## Data for crystals of four elements: locating a given maximum zone-centre phonon frequency without LO shift

A maximum zone-centre phonon frequency without LO shift of 344.18 cm⁻¹, to within 20.00 cm⁻¹, is sought among 16 crystals of four elements. Each candidate in turn is calculated with PET-OMat-S+D3(BJ) in UPET 0.3.1.

The table below gives the volume per atom of each candidate, taken from earlier calculations.

| candidate | structure | volume per atom (Å³) |
|---|---|---|
| B4Sb2AsP | I-42m | 15.005 |
| LuCuSbI | P3m1 | 28.645 |
| HfSn3Se4S4 | Pm | 24.055 |
| Cd4Te2SeS | Pm | 30.676 |
| Ga3In2AsP4 | Imm2 | 22.797 |
| CsRbPb2Br6 | P4/mmm | 41.380 |
| ScAlInN3 | Imm2 | 10.796 |
| RbKLa2Se4 | C2/m | 32.391 |
| Ga4TeSe2S | P3m1 | 24.972 |
| Cd4Te2SeS | P-42m | 30.652 |
| AlB5P3N3 | C2 | 14.622 |
| AlGa2InTe4 | P3m1 | 31.218 |
| ZnPbNCl | P3m1 | 22.448 |
| LaNbN2Cl2 | R3m | 18.892 |
| Al8Te2Se3S3 | Cm | 24.831 |
| In5CuSe4S4 | Cmm2 | 25.800 |

For crystals of four elements, previous results indicate that the volume per atom and the maximum zone-centre phonon frequency without LO shift tend to move in opposite directions, a larger volume per atom mostly accompanying a lower maximum zone-centre phonon frequency without LO shift. The next candidate is chosen with this in mind.

For B4Sb2AsP, the first candidate, the maximum zone-centre phonon frequency without LO shift comes out at 710.39 cm⁻¹. The result is above the target, which points to a crystal with a larger volume per atom. Al8Te2Se3S3, whose volume per atom is 24.831 Å³, gives 456.26 cm⁻¹. A straight line through the last two results puts the target at a volume per atom of about 29.165 Å³. Of the candidates left, LuCuSbI comes closest (28.645 Å³), and it gives 206.60 cm⁻¹. A linear estimate based on the last two results puts the required volume per atom at about 26.543 Å³. The nearest candidate left is In5CuSe4S4, with 25.800 Å³, and the calculation gives 335.46 cm⁻¹. This crystal matches the target within the tolerance and is the one sought.